The aim was to identify which of 11 crystals that contain aluminium had a minimum direct gap of 2.476 eV within 0.200 eV. Candidates were calculated one after the other with G0W0@PBE in VASP. Structural relaxation had been performed beforehand with PBEsol. The following table contains the mean atomic mass of all candidates, which was known in advance.

| candidate | structure | mean atomic mass (u) |
|---|---|---|
| Al4TeSeS2 | Pm | 47 |
| AlF3 | ReO3 type | 21 |
| ScAl2GaO6 | P-3m1 | 26 |
| AlGa2N3 | P-3m1 | 35 |
| Al5InAs6 | Pmm2 | 58 |
| AlGaInP3 | Imm2 | 51 |
| NbAlO4 | P2/c | 31 |
| AlGa2SbP2 | Cm | 58 |
| Cs2LiAlH6 | Fm-3m | 31 |
| Al2O3 | R3m | 20 |
| Al5InN6 | P3m1 | 28 |

The selection relied on a trend observed earlier for crystals that contain aluminium: where the mean atomic mass was higher, the minimum direct gap was mostly smaller. The calculation for AlGa2SbP2, the first candidate, yielded 1.493 eV. This result was too low, so a crystal with a lower mean atomic mass was taken next: AlGaInP3, with 51 u, gave 2.278 eV. The search among crystals ended here, as this candidate matched the target within the tolerance.